**Matching a required ionisation energy within a set of sheets that contain bismuth**

Out of 10 sheets that contain bismuth, the search looks for one with an ionisation energy of 8.1 eV ± 0.1 eV. Each candidate is calculated in turn with HSE06 in VASP. Before the present calculations, each structure was relaxed with PBE+D3(BJ). The band gap of each candidate is known from earlier calculations and is listed below.

| candidate | form | band gap (eV) |
|---|---|---|
| Bi3SbTe3Se3 | single layer | 0.9 |
| BiSb3Te2Se4 | single layer | 1.3 |
| Bi2TeSe2 | 2 layers | 0.9 |
| MnBi2Te2Se2 | 2 layers | 1.4 |
| Bi4BrCl3O4 | single layer | 3.6 |
| LiBiCl4 | single layer | 3.8 |
| Bi2Sb2Te3Se3 | single layer | 1.1 |
| BiSb3Te4Se2 | single layer | 1.1 |
| Bi2Te2Se | turned 180°, Te over Te | 1.1 |
| BiI3 | single layer | 3.3 |

The search draws on a tendency seen in earlier results for sheets that contain bismuth, where those with a larger band gap mostly also have a higher ionisation energy.

1. For BiI3, the first crystal calculated, the ionisation energy is 7.1 eV.
2. Since the result is below target, LiBiCl4 is chosen for its larger band gap of 3.8 eV. It gives 8.2 eV.

The search therefore ends with this crystal, having required two runs in total.